To find a minimum direct gap of 1.194 eV, within 0.050 eV, among 11 films with (010) faces that contain arsenic, we evaluate the candidates one at a time with PBE in GPAW.

Previous calculations fix the mean nearest-neighbour distance of every candidate. The table below gathers these results.

| candidate | crystal structure | film | mean nearest-neighbour distance (Å) |
|---|---|---|---|
| Ga5SbAs4(010) | Cm | 6.2 Å | 2.51 |
| AlGa3Bi2As2(010) | Cm | 10.8 Å | 2.56 |
| Ga5Sb2As3(010) | Cm | 8.4 Å | 2.52 |
| Al2GaSbAs2(010) | Cm | 8.4 Å | 2.50 |
| Al2GaIn2As5(010) | Cm | 4.2 Å | 2.47 |
| CuAsS(010) | Pnma | 5.7 Å | 2.22 |
| Al3AsP2(010) | Imm2 | 11.7 Å | 2.38 |
| AlGa2As3(010) | Imm2 | 6.1 Å | 2.48 |
| ZnAs(010) | Pbca | 3.7 Å | 2.43 |
| Ba3Zn2As4(010) | C2/m | 4.5 Å | 2.69 |
| Ga3InAs4(010) | Cm | 8.3 Å | 2.49 |

The search draws on a trend among films with (010) faces that contain arsenic: in earlier results, those with a larger mean nearest-neighbour distance mostly show a smaller minimum direct gap. First in line is Al3AsP2(010), with a calculated minimum direct gap of 1.659 eV. To bring the result down, the next candidate is Al2GaSbAs2(010), whose mean nearest-neighbour distance of 2.50 Å is larger. It gives 1.228 eV. The search therefore ends with this crystal, after two runs.